Calculations with PBEsol, run in VASP, were used to find the pressure that brings the lattice parameter b of CoNi3Si8 (Pmmm) to 5.314 Å, allowing a deviation of 0.010 Å. For this question the available runs cover 0, 5, 10 and 15 GPa only.

The search begins at 0 GPa, where the result is 5.341 Å. Given that pressure usually shortens the lattice parameters, a result that is too high calls for a move toward 10 GPa. The run there gives 5.232 Å. The results at 0 GPa and 10 GPa enclose the target. The run at 5 GPa, which lies between them, comes out at 5.280 Å. The search ends without a setting inside the tolerance. The target of 5.314 Å lies between the results for 0 GPa and 5 GPa, which are neighbours among the available settings, but both miss it. The closest is 0 GPa, with 5.341 Å. Interpolating linearly between them places the target at roughly 2.2 GPa.